# Screening crystals of space group P-43m by maximum zone-centre phonon frequency without LO shift

This search goes through 8 crystals of space group P-43m to find one with a maximum zone-centre phonon frequency without LO shift of 288.49 cm⁻¹ within 6.00 cm⁻¹. Candidates are calculated one by one using MACE-MPA-0+D3(BJ) in MACE.

For each candidate, the bulk modulus is known from previous calculations:

```
candidate  bulk modulus (GPa)
NaSrIn3P4                52.8
In4Sb3P                  48.3
Al4Sb3As                 64.0
NbAg3Se4                 27.2
NbAu3Se4                 30.1
Zn3CdO4                 122.6
GaIn3Sb4                 47.2
NaCaIn3P4                54.3
```

The choice is guided by what earlier results show for crystals of space group P-43m: where the bulk modulus is higher, the maximum zone-centre phonon frequency without LO shift is mostly higher as well. The first candidate is NaSrIn3P4, and its maximum zone-centre phonon frequency without LO shift comes out as 366.74 cm⁻¹. We are above the target. The next crystal, NbAu3Se4, has a lower bulk modulus (30.1 GPa) and gives 211.57 cm⁻¹. From a straight line through the last two results, the target should sit at a bulk modulus of about 41.4 GPa. GaIn3Sb4, with 47.2 GPa, is the nearest remaining candidate and gives 197.78 cm⁻¹. The result for GaIn3Sb4 breaks the rule of thumb, a reminder that the bulk modulus is not the only factor. The search continues. We are below the target. The next crystal, In4Sb3P, has a higher bulk modulus (48.3 GPa) and gives 287.52 cm⁻¹. That matches the target within the tolerance, and the search ends with this crystal.